At which strain along [1-100] under uniaxial stress does the volume per atom of In2S3 (R-3m) reach 21.378 Å³, within 0.010 Å³? Calculations with LDA in CP2K answer this. The available settings are limited to -1, 0, +1 and +2 %.

The search starts at 0 %, with a result of 21.242 Å³. The value so far is too low. Since stretching a crystal usually gives it more volume, the next run uses +1 %, which gives 21.313 Å³.

A straight line through the last two runs reaches the target at about +1.9 %. The nearest available setting, +2 %, gives 21.382 Å³. This is within the tolerance. The search is complete after three runs.